Which biaxial strain in the (0001) plane gives SrGaSnH (P3m1) a Poisson's ratio of 0.1945, allowing 0.0010? The answer comes from calculations with PBEsol, run in Quantum ESPRESSO. Runs can only be done at -0.8, 0, +0.8 and +1.6 %. Nothing in between is available.

We start at −0.8 % and obtain 0.2032.

With the first run at an extreme setting giving too high a value, there was only one way to go, and 0 % was run next, giving 0.1945. This lies within the tolerance, and the search ends.